We search for the share of Se replaced by Te at which the lattice parameter c of Sn4Se3S5 (R3m) reaches 19.64 Å within 0.05 Å, using PBE calculations in the unnamed code. The available settings are limited to 0, 33.3, 66.7 and 100 %.

At 0 %, the first calculation yields 18.75 Å. Since the first run starts from the edge of the range and gives too low a value, the search can only move one way. The run with 33.3 % follows and gives 19.04 Å. We extend the step to 100 %, since the last change is in the right direction but insufficient. The result is 19.67 Å. This value is within the tolerance, which ends the search. Interpolation between the runs gives about 96.8 % as the setting for exactly 19.64 Å.